Share of Si replaced by Ge required for a given lattice parameter a of Si (I4/mmm)

The aim is to find the share of Si replaced by Ge at which the lattice parameter a of Si (I4/mmm) reaches 6.9710 Å, within 0.0200 Å. This is determined with PET-MAD-S 1.6 calculations in UPET. Runs are available at 0, 25, 62.5, 87.5 and 100 % and at no intermediate or further settings.

Starting at 87.5 %, the calculated value is 6.9293 Å. The result is too low. A second run at 62.5 % is needed to see the direction of the change and gives 6.8432 Å. From the last two runs, a linear estimate gives roughly 100 %. The next run is therefore at 100 %, the nearest possible setting, and gives 6.9768 Å. The result is within the tolerance, which ends the search. In total, three runs were needed.